The aim was to find the pressure for which Au (fcc) has a lattice parameter a of 4.034 Å, to a tolerance of 0.006 Å. Calculations were carried out with r2SCAN in GPAW. Runs are available at 0, 4, 8 and 16 GPa and at no other settings.

The first run was performed at 0 GPa and gave 4.145 Å. It is known that pressure usually shortens the lattice parameters. With the current value too high, the search moved to 4 GPa, where the result was 4.112 Å. From a linear estimate through the last two runs, the target should be reached at roughly 13.5 GPa. At 16 GPa, the closest accessible setting, the value was 4.034 Å. With this value inside the tolerance, the search was concluded.